A series of PBE calculations in VASP was undertaken to establish the biaxial strain in the (11-20) plane at which the in-plane stress of GaFeO3 (R32) lies within 0.7 GPa of −3.8 GPa. The runs are restricted to -2.4, -1.2, +1.2 and +2.4 %, and no other settings are available.

The initial run was made at +2.4 % and produced 6.5 GPa.

The value obtained so far is too high. Since more stretching needs more tensile stress, the next run was made at +1.2 %, which gives 3.4 GPa.

A straight line through the last two runs reaches the target at about −1.6 %. The nearest available setting is −1.2 %, which gave −3.7 GPa.

This value agrees with the target of −3.8 GPa within the tolerance, and the search ends here.